Using PBEsol in GPAW 26.7.0, we look for the share of Si replaced by Ge at which LiGaSi (half-Heusler) reaches a Young's modulus of 101.38 GPa, allowing a deviation of 0.80 GPa. We cannot choose the setting freely, because runs are possible only at 25, 50, 75 and 100 %.

The first run, at 75 %, gives 96.75 GPa.

This value lies below the target. One run alone does not tell us in which direction to go, so we try 50 % next and obtain 101.89 GPa. This result is close enough to the target of 101.38 GPa, and the search stops after two runs.